Choosing biaxial strain in the (100) plane to set the band gap of In2Cd3SiO8 (Cm)

Using r2SCAN in VASP 6.6.1, I look for the biaxial strain in the (100) plane at which In2Cd3SiO8 (Cm) reaches a band gap of 0.606 eV, within 0.020 eV. The crystal structures were relaxed beforehand with PBE. I can run calculations only at the following settings: -2, -1, 0, +1 and +2 %.

Run one, at +1 %: 0.725 eV. The value is above the target. To find the direction, I run a second point at +2 %, which gives 0.599 eV. This result lies within the tolerance of the target, and I stop after two runs. By interpolation, the setting for exactly 0.606 eV is about +1.94 %.